Screening crystals of four elements by their minimum direct gap

Here 10 crystals of four elements are checked one at a time for a minimum direct gap of 2.8 eV, to within 0.1 eV, using r2SCAN+D3(BJ) in GPAW. All structures had been relaxed with PBE+D3(BJ) before these calculations. The mean atomic mass of each candidate is known in advance and listed here.

| candidate | structure | mean atomic mass (u) |
|---|---|---|
| Cu2BiSbS4 | P2_1/m | 73 |
| AlGa3B2N6 | P-6m2 | 28 |
| InSbTe2S | R3m | 105 |
| ZnCd2SnO4 | Amm2 | 59 |
| SbAsI3Cl3 | P3 | 85 |
| Al3GaB4N8 | Pmm2 | 19 |
| LiSe2ClO2 | Imm2 | 39 |
| SiGeN2F2 | Cmmm | 28 |
| GaInTeSe | P3m1 | 98 |
| GaInTeSe | P-6m2 | 98 |

In earlier results for crystals of four elements, the minimum direct gap was mostly smaller where the mean atomic mass was higher. This helps decide which candidate to try. The first candidate is AlGa3B2N6. Its minimum direct gap comes out at 1.9 eV. That is too low, so next is a crystal with a lower mean atomic mass. This is Al3GaB4N8, at 19 u, and it gives 2.8 eV. That matches 2.8 eV within the tolerance, so this is our crystal.